# Biaxial strain in its plane required for a target ionisation energy in AlCl3 (single layer)

The biaxial strain in its plane at which the ionisation energy of AlCl3 (single layer) reaches 7.836 eV, within 0.006 eV, is sought by calculations with PBEsol in SIESTA 5.4.2. Runs are possible only at the following settings: 0, +1, +2 and +3 %.

A first run is made at +3 % and gives 7.918 eV.

+2 % was chosen next and gave 7.876 eV. It was selected because the first run, made at an extreme setting, gave a value that was too high, which leaves only the settings on one side.

A linear estimate from the last two runs places the target at about +1.0 %. The run is made at +1 %, the nearest available setting, and gives 7.834 eV.

The result is close enough to 7.836 eV, so the search is ended. In total, three runs were made.